# Screening crystals that contain titanium for a target elastic constant C11

Among 14 crystals that contain titanium, a crystal with an elastic constant C11 of 318.4 GPa, within 8.0 GPa, was sought. Candidates were calculated one after another using PBE in SIESTA.

Earlier calculations had already given formation energy for every candidate. These values are listed below.

```
candidate         structure  formation energy (eV/atom)
Ti3Ag            Cu3Au type                       0.094
Ti4P2IBr              P-6m2                      -0.785
TiCo2Hg             Heusler                      -0.125
SrTi2PbO6             Fm-3m                      -2.841
TiZn              CsCl type                      -0.195
TiMoSi2               P-6m2                      -0.364
TiAlRu2             Heusler                      -0.770
TiZn3            Cu3Au type                      -0.217
TiInO3     cubic perovskite                      -2.163
Ti2PI                 P-6m2                      -0.688
TiAl6W               P4/mmm                      -0.280
Ti2SnPbO6               R-3                      -2.214
TiCu                WC type                       0.118
TiP               rock salt                      -1.131
```

For crystals that contain titanium, earlier results indicated that elastic constant C11 mostly fell as formation energy rose, with a higher formation energy giving a lower elastic constant C11. Candidates were chosen accordingly.

For the first candidate, TiAl6W, the calculated elastic constant C11 was 207.7 GPa.

To bring the value up toward the target, TiP was taken next for its lower formation energy of -1.131 eV/atom. The result was 320.0 GPa.

With a result within the tolerance around the target of 318.4 GPa, this crystal was taken as the match after two runs.